Tuning the density of Ba2TiSnO6 (P4/mmm) by pressure

This search determines the pressure that gives Ba2TiSnO6 (P4/mmm) a density of 7.013 g/cm³ within 0.020 g/cm³. Each run is a PET-MAD-S 1.6 calculation in UPET. Results can be obtained for 0, 2.5, 5 and 10 GPa, and for no setting in between or beyond.

Starting at 2.5 GPa, the result is 6.732 g/cm³. The next run uses 10 GPa and gives 7.004 g/cm³. It was chosen because the value so far is too low and pressure raises the density. This run is within the tolerance. No further settings are tried.